Find one of 11 crystals that contain antimony whose effective hole mass is 0.9 mₑ, within 0.1 mₑ. You compute the candidates one after another using rev-vdW-DF2 in VASP 6.6.1.

The following table shows, for each candidate, the band gap that earlier calculations report.

| candidate | structure | band gap (eV) |
|---|---|---|
| Sb4Se3S3 | Pmc2_1 | 0.85 |
| YGeSb3Te7 | P3m1 | 0.40 |
| Bi3SbS6 | Cm | 0.58 |
| Sn2SbS2Cl3 | Cmc2_1 | 0.82 |
| In2Sb2SeS | Pm | 0.81 |
| Bi5SbS9 | Cm | 0.53 |
| Sb4Te3S3 | Cm | 0.53 |
| Sb6Te3Se4S2 | P-1 | 0.39 |
| GeBi3SbS7 | P3m1 | 0.52 |
| Sb5As3Se12 | Pm | 0.49 |
| GeBiSbTe4 | C2/m | 0.34 |

We pick candidates with a simple rule that holds for crystals that contain antimony: a larger band gap usually comes with a larger effective hole mass. The first candidate is Bi5SbS9, and its effective hole mass comes out as 0.5 mₑ. That is too low, so the next candidate has a larger band gap: Bi3SbS6, with 0.58 eV. It gives 0.9 mₑ. That matches the target of 0.9 mₑ, and the search ends after two runs.